The aim here is to find the biaxial strain in the (0001) plane at which the elastic constant C33 of YScGaN3 (P3m1) reaches 431.89 GPa, within 3.00 GPa. Calculations with PBEsol in Quantum ESPRESSO 7.5 provide the answer. Runs are available at -2.25, -1.5, -0.75 and 0 % and at no other settings.

A first calculation at 0 % yields 378.56 GPa. The search began at the edge of the range, where the result turned out too low. That narrowed the options to settings on one side only, and the following run, with -0.75 %, gives 395.70 GPa. A linear estimate from the last two runs points to roughly -2.33 %, so the next run uses the nearest available setting, -2.25 %, and yields 431.64 GPa. With that, the target of 431.89 GPa is met within the tolerance, and three runs turned out to be enough.